## TiSi2 (Fddd): finding the share of Ti replaced by Mg that gives the wanted lattice parameter b

The task is to find the share of Ti replaced by Mg that brings the lattice parameter b of TiSi2 (Fddd) to 8.35 Å, within 0.01 Å. Calculations with HSE03 in the unnamed code answer it. At present the workflow accepts just the settings 0, 6.25, 12.5 and 25 %.

We start at 6.25 % and get 8.27 Å. We are below the target, but one result cannot show the direction. A second run at 25 % gives 8.35 Å. That meets the tolerance, and the search for 8.35 Å ends here.